For TiTaAl4 (Amm2), the strain along [010] under uniaxial stress required for a mean nearest-neighbour distance of 2.711 Å within 0.001 Å is located by successive PET-MAD-S 1.6 runs in UPET 0.3.1. Calculations are available only at the following settings: -3, -2, -1 and 0 %.

The first setting, 0 %, yields 2.717 Å.

It is known that stretching a crystal usually moves its atoms apart. As the value so far is too high, the search moves to -1 %, which gives 2.711 Å. This lies within the tolerance, and the search ends.